## Locating a desired volume per atom among crystals that contain bromine

Here the aim was a volume per atom of 30.789 Å³, within 0.500 Å³, among 10 crystals that contain bromine. Each candidate was calculated in turn at the optB88-vdW level in SIESTA.

Known values of the mean atomic mass for all candidates are given in the following table.

| candidate | mean atomic mass (u) |
|---|---|
| SrSnBr4 (P4/nmm) | 88 |
| Cs2AgBiBr6 (Fm-3m) | 106 |
| Na5Br2Cl3 (Immm) | 38 |
| Ca2H2BrCl (P4mm) | 33 |
| LiBr (wurtzite) | 43 |
| Mn2SbBr (P3m1) | 78 |
| ZrBr3 (P6_3/mcm) | 83 |
| NaBr (rock salt) | 51 |
| Sr2BrN (R-3m) | 67 |
| LuScBr2O2 (P4mm) | 69 |

In earlier results for crystals that contain bromine, those with a higher mean atomic mass were mostly found to have a larger volume per atom, and the candidates were selected accordingly.

The first candidate, Mn2SbBr, gives a volume per atom of 24.387 Å³. With the value below the target, we turned to Cs2AgBiBr6, whose mean atomic mass is higher at 106 u, giving 37.093 Å³. Following the linear estimate of about 92 u for the mean atomic mass, the next candidate was SrSnBr4 (88 u), which yields 30.527 Å³. Accordingly, this is the crystal being sought, found after three runs.